Selecting from crystals of space group I4/m a crystal with a required effective electron mass

Which of 9 crystals of space group I4/m has an effective electron mass of 1.09 mₑ, within 0.03 mₑ? To find out, the effective electron mass was calculated for one candidate after another with PBE in VASP.

For each of the candidates, the band gap is known from previous calculations. These values are given below.

| candidate | band gap (eV) |
|---|---|
| Sr2TaGaO6 | 4.1 |
| Cs2ZnSnBr6 | 1.1 |
| Cs2SrZnBr6 | 2.8 |
| Sr2ZrHfO6 | 3.8 |
| YIn4N5 | 0.4 |
| Sr2SnPbO6 | 0.7 |
| ZrHfPb2O6 | 2.2 |
| Cs2ZnPbBr6 | 1.8 |
| TaPb2BiO6 | 1.5 |

Earlier results for crystals of space group I4/m show that those with a larger band gap mostly have a larger effective electron mass, and this was used to guide the choice of candidates. First, Cs2ZnSnBr6 was calculated, and the result is 0.25 mₑ. Since the result is too low, I moved to Sr2ZrHfO6, whose band gap is larger at 3.8 eV, and this gives 0.67 mₑ. As this is too low, a crystal with a larger band gap was needed, and Sr2TaGaO6, at 4.1 eV, gives 1.39 mₑ. The closest result obtained was 1.39 mₑ, for Sr2TaGaO6. According to the trend in the results and the guiding rule, a band gap between 3.8 eV and 4.1 eV would be needed, but no candidate left to try had a value in that range, and so the search was brought to an end at this point.